### Worked exercise: setting the band gap of CaCu2S2 (P-3m1) through the thickness of a film with (11-20) faces

Task: find the thickness of a film with (11-20) faces that gave CaCu2S2 (P-3m1) a band gap of 1.490 eV, to within 0.006 eV. The calculations were done with PBEsol in SIESTA 5.4.2. The available settings were 3.8, 7.7, 11.5 and 15.4 Å, and no calculations were made between or beyond them.

We began at 3.8 Å and obtained 1.883 eV. With the first run at the end of the available range and its result too high, every remaining candidate lay on one side. We took 11.5 Å next and obtained 1.490 eV. This was within the tolerance of the target, and the search ended after two runs.